Selecting from indium vacancies in crystals that contain arsenic by defect formation energy

We have 13 indium vacancies in crystals that contain arsenic and want one with a defect formation energy of 1.94 eV, allowing 0.06 eV. Calculations with MACE-MPA-0 in MACE are made for one candidate at a time.

Earlier calculations have already provided the outward shift of the neighbours for all candidates. They are collected in the following table.

| candidate | crystal structure | defect | mean outward shift of neighbours (Å) |
|---|---|---|---|
| In4As3P | R3m | In vacancy (site 4 of 4), cell of 31 atoms | -0.3 |
| In6Sb5As | P-4m2 | In vacancy (site 1 of 3), cell of 23 atoms | -0.4 |
| In6SbAsP4 | Pm | In vacancy (site 1 of 6), cell of 23 atoms | -0.2 |
| In5As4P | R3m | In vacancy (site 2 of 5), cell of 29 atoms | -0.3 |
| In4Sb3As | R3m | In vacancy (site 4 of 4), cell of 31 atoms | -0.4 |
| In4AsP3 | Amm2 | In vacancy (next to 1 As and 3 P), cell of 31 atoms | -0.2 |
| Ga3In3As5P | Pmm2 | In vacancy (next to 2 As and 2 P), cell of 23 atoms | -0.3 |
| GaIn2SbAs2 | P3m1 | In vacancy (site 4 of 4), cell of 35 atoms | -0.5 |
| GaIn2As3 | Cm | In vacancy (site 3 of 4), cell of 35 atoms | -0.3 |
| AlIn3As4 | R3m | In vacancy (site 3 of 3), cell of 31 atoms | -0.3 |
| Ga2In2AsP3 | R3m | In vacancy (next to 1 As and 3 P), cell of 31 atoms | -0.3 |
| InAs | wurtzite | In vacancy, +2% biaxial strain in the (0001) plane, cell of 35 atoms | -0.3 |
| In4As2PN | R3m | In vacancy (next to 1 N), cell of 31 atoms | 0.2 |

Earlier results for indium vacancies in crystals that contain arsenic show that those with a larger outward shift of the neighbours mostly have a higher defect formation energy. We use this to guide the choice.

We begin with the In vacancy in In6SbAsP4, for which the calculation gives 2.98 eV. The value lies above the target. Moving to a smaller outward shift of the neighbours, we calculate the In vacancy in GaIn2SbAs2, whose outward shift of the neighbours is -0.5 Å, and get 1.08 eV. The value lies below the target. Moving to a larger outward shift of the neighbours, we calculate the In vacancy in In4As3P, whose outward shift of the neighbours is -0.3 Å, and get 2.02 eV. This is too high, so we turn to a crystal with a smaller outward shift of the neighbours: the In vacancy in In6Sb5As, whose outward shift of the neighbours is -0.4 Å. It gives 2.00 eV. That is close enough to the target of 1.94 eV, so this crystal is our answer.